Among 8 crystals of space group R3 that contain oxygen, one with a lattice parameter a of 5.356 Å, within 0.020 Å, is sought. Calculations with PBEsol in SIESTA are run one candidate at a time. All candidates have a known mean atomic mass. The table gives these values.

<table>
<tr><th>candidate</th><th>mean atomic mass (u)</th></tr>
<tr><td>LaAl2SbO6</td><td>41.1</td></tr>
<tr><td>ScAl3O6</td><td>22.2</td></tr>
<tr><td>ScAlIn2O6</td><td>39.8</td></tr>
<tr><td>Na2Sb2S3O3</td><td>43.4</td></tr>
<tr><td>ScIn3O6</td><td>48.5</td></tr>
<tr><td>ScGa3O6</td><td>35.0</td></tr>
<tr><td>KLiNb2O6</td><td>32.8</td></tr>
<tr><td>TiFe3O6</td><td>31.1</td></tr>
</table>

For crystals of space group R3 that contain oxygen, earlier results link the mean atomic mass and the lattice parameter a. A higher mean atomic mass mostly means a larger lattice parameter a. The choice of candidates follows this rule. TiFe3O6 is the first candidate. It gives 4.927 Å. The value falls short of the target. ScIn3O6, whose mean atomic mass is higher at 48.5 u, is calculated next. It gives 5.501 Å. A straight line through the last two points suggests a mean atomic mass of about 44.1 u. The candidate left that comes nearest is Na2Sb2S3O3, with 43.4 u. It gives 5.469 Å. Too high. A crystal with a lower mean atomic mass is next. LaAl2SbO6 has 41.1 u and gives 5.359 Å. The result is close enough to the target of 5.356 Å. This crystal is the answer, found after four runs.